Here we have 12 films with (100) faces, and we want the one whose ionisation energy is 5.35 eV, give or take 0.10 eV. The ionisation energy of each candidate gets calculated with PW91 in GPAW, one after the other. Just so it's clear where the structures come from, they had been relaxed with PBE beforehand, not with the method used for these values. Earlier calculations have the band gap for all the candidates, listed below.

| candidate | crystal structure | film | band gap (eV) |
|---|---|---|---|
| SnSiO4(100) | P-42_1m | 9.1 Å | 1.86 |
| Pb3TeSe2(100) | Immm | 8.9 Å | 0.87 |
| MgCu2O3(100) | Pmmn | 8.1 Å | 0.16 |
| SnO2(100) | Pbcn | 4.8 Å | 1.24 |
| GaAlN2(100) | Pca2_1 | 13.7 Å | 2.14 |
| TiSiO4(100) | Cmmm | 15.7 Å | 0.94 |
| SiGeO4(100) | Cmmm | 12.3 Å | 2.55 |
| Ga5AsP4(100) | Imm2 | 7.9 Å | 1.28 |
| AlBiO3(100) | C2/m | 11.8 Å | 2.48 |
| GaInAsP(100) | Pmn2_1 | 8.3 Å | 1.23 |
| Cu3I2Br(100) | Imm2 | 6.3 Å | 1.65 |
| GaIn2As2P(100) | Imm2 | 8.4 Å | 0.98 |

Going by earlier results for films with (100) faces, those whose band gap is larger mostly have an ionisation energy that is higher. That steers the next pick.

The first candidate is GaIn2As2P(100), and it gives 5.04 eV.

This undershoots. The search turns to GaInAsP(100), whose band gap is larger at 1.23 eV. The result is 5.21 eV.

A linear estimate from the last two results suggests a band gap of roughly 1.44 eV. The nearest remaining candidate is Ga5AsP4(100), with 1.28 eV, and it gives 5.35 eV.

This is the crystal that meets 5.35 eV, and we stop.